The task is to find the pressure at which the volume per atom of Zr2HfTiSi4 (Pmm2) reaches 16.814 Å³, within 0.080 Å³. We answer this with PBEsol calculations in VASP 6.6.1. Calculations are limited to this set: 0, 3, 6, 9 and 12 GPa.

The first run, at 12 GPa, gives 15.255 Å³.

The result so far is too low. Since pressure lowers the volume per atom, the next run uses 6 GPa, which gives 16.023 Å³.

The linear estimate from the last two runs is about -0.2 GPa. At 0 GPa, the nearest available setting, we get 16.769 Å³.

That falls within the tolerance, so the search is finished.